Which thickness of a hydrogen-capped film with (100) faces gives SiGe (Pmma) a band gap of 2.2 eV, within 0.1 eV? This is found by calculation, with revPBE in VASP. Crystal structures were relaxed with PBE before these calculations. No setting other than 4, 7.9, 11.9 and 15.8 Å can be run.

A first run is made at 15.8 Å. It gives 0.9 eV.

The first run used the setting at one end of the range, and its value was too low. Only settings on one side remain, so 11.9 Å is next. It gives 1.1 eV.

The step was in the right direction but fell short. A run at 4 Å gives 2.2 eV.

This is close enough, and the search ends.